Which of the crystals of four elements has the wanted minimum direct gap

We seek, among 9 crystals of four elements, one with a minimum direct gap of 3.47 eV (tolerance 0.08 eV). Candidates are calculated one by one with LDA in CP2K 2026.2. Before these calculations, the structures were relaxed with PBEsol.

The mean atomic mass, already known for each candidate, is listed below.

```json
[
  {"candidate": "La2ScAlO6 (P4/mmm)", "mean atomic mass (u)": 44.6},
  {"candidate": "ScAl2GaN4 (P-42m)", "mean atomic mass (u)": 28.1},
  {"candidate": "AlGa2SbAs2 (Pmn2_1)", "mean atomic mass (u)": 73.0},
  {"candidate": "Cs2Tl2I3Cl3 (R3m)", "mean atomic mass (u)": 116.2},
  {"candidate": "Y2GaInO6 (P-6m2)", "mean atomic mass (u)": 45.8},
  {"candidate": "Mg2ZrTiO6 (I4mm)", "mean atomic mass (u)": 28.4},
  {"candidate": "YGa2InO6 (P-3m1)", "mean atomic mass (u)": 43.9},
  {"candidate": "KLaTi2O6 (I-42m)", "mean atomic mass (u)": 37.0},
  {"candidate": "Al3Ga2InN6 (P3m1)", "mean atomic mass (u)": 34.9}
]
```

For crystals of four elements, earlier results show the minimum direct gap is mostly smaller where the mean atomic mass is higher. That points the way.

Starting with Mg2ZrTiO6, the calculated minimum direct gap is 2.90 eV. Too low, so ScAl2GaN4 is tried next, with its lower mean atomic mass of 28.1 u. Result: 3.42 eV. This crystal therefore meets the requirement, which ends the search.